To find the volume per atom at which CeO2 (fluorite) has a pressure of -0.3 GPa (within 0.5 GPa), I ran revPBE calculations in VASP 6.6.1. Only 13.546, 13.595, 13.822, 14.098 and 14.375 Å³ are available as settings for the runs.

A first calculation at 14.375 Å³ returns -5.9 GPa. So far the value is too low. The next setting follows from the fact that a smaller volume means a higher pressure, which points to 13.822 Å³. Its result is 0.0 GPa. That is within the tolerance, so the search stops here.